For Cs2CrAgCl6 (P-3m1), the strain along [11-20] under uniaxial stress giving a uniaxial stress of -0.19 GPa, to within 0.03 GPa, was sought through a series of calculations with PET-OMat-S in UPET 0.3.1. Only the settings -2, -1, +1 and +2 % were open to calculation.

The search began at -2 %, where the calculation gave -0.38 GPa. +1 % was tried next and gave 0.16 GPa. It had been chosen because the value was too low and because more stretching needs more tensile stress.

A straight line through the last two runs reached the target at about -0.9 %. The nearest available setting, -1 %, gave -0.18 GPa. The result lay within the tolerance around the target of -0.19 GPa, so no further run was made.